We want the minimum direct gap of Sr2HfTiO6 (Amm2) at 3.01 eV, within 0.01 eV, and need the biaxial strain in the (010) plane that gets us there. Method: PBE, program: CP2K. The crystal structures were relaxed beforehand with PBEsol. The available settings are limited to -2.4, -1.6, -0.8 and 0 %, and the answer must be sought among these.

First run at 0 %: 3.10 eV. Since the first run already used an extreme setting and its value was too high, the search can only move one way. -0.8 % is next and gives 3.07 eV.

The linear estimate says about -2.40 %. We ran the nearest available setting, -2.4 %, and got 2.95 eV. From a straight line through the two latest results, the target should be near -1.60 %. At -1.6 %, the closest option, the result is 3.00 eV. This falls within the tolerance of the target, and the search ends after four runs.